Our goal: tune the pressure until the volume per atom of ScGa2InO6 (P3m1) comes to 11.147 Å³, to within 0.020 Å³. Each run is a PBEsol calculation done in Quantum ESPRESSO. The settings we can run are 0, 2, 4 and 6 GPa, and those are the only ones available to us.

A first run at 0 GPa gives 11.508 Å³. The result is too high. It helps to recall that pressure lowers the volume per atom. Following that, we try 2 GPa, which gives 11.382 Å³. If we draw a straight line through the last two points, it hits the target near 5.7 GPa. So we run at 6 GPa, the closest available setting, and get 11.152 Å³. This is close enough to 11.147 Å³, and we can stop after three runs.